One candidate at a time, PBEsol calculations in Quantum ESPRESSO 7.5 give the effective hole mass of 9 crystals that contain oxygen, until one reaches 2.35 mₑ within 0.06 mₑ.

Earlier calculations provide the band gaps below for the candidates.

| candidate | band gap (eV) |
|---|---|
| ScV2GaO8 (P-1) | 2.021 |
| Sc2GaInSi4O14 (C2) | 3.868 |
| MgZn2O3 (I-4m2) | 1.405 |
| Li4SiGeO6 (Cm) | 4.190 |
| Nb2SnO6 (P-3m1) | 1.053 |
| Sr3Ti2SnO9 (Cmmm) | 2.456 |
| Cs2BrClO6 (Cm) | 3.998 |
| YSc3B4O12 (R32) | 4.600 |
| Li2TaSbO6 (R-3) | 3.058 |

For crystals that contain oxygen, earlier results show band gaps and effective hole masses rising together in most cases, and the choice of candidates follows this. First, Li4SiGeO6 is calculated: 2.58 mₑ. The result is too high. Next is Cs2BrClO6, whose band gap is smaller (3.998 eV), giving 2.56 mₑ. Since the value exceeds the target, Sc2GaInSi4O14 follows, with a smaller band gap (3.868 eV) and a result of 2.31 mₑ. With the target of 2.35 mₑ met within tolerance, this crystal ends the search. In total, three runs were made.